Calculations with PBE+D3(BJ) in VASP are used to find the biaxial strain in the (0001) plane that brings the electronic permittivity of W3MoS8 (R3m) to 11.944, within 0.020. Calculations are available only at the following settings: -2.25, -1.5, -0.75 and 0 %.

The first run, at 0 %, gives 12.080. A value that is too high at an extreme setting leaves one direction open. The search moves to -1.5 %, which gives 11.897. The runs at -1.5 % and 0 % lie on either side of the target. At -0.75 %, in between, the value is 11.974. No available setting meets the target of 11.944. The results for the neighbouring settings -1.5 % and -0.75 % bracket it, but neither lies within the tolerance. The closest is -0.75 %, with 11.974. A straight line between the two results reaches the target at about -1.04 %.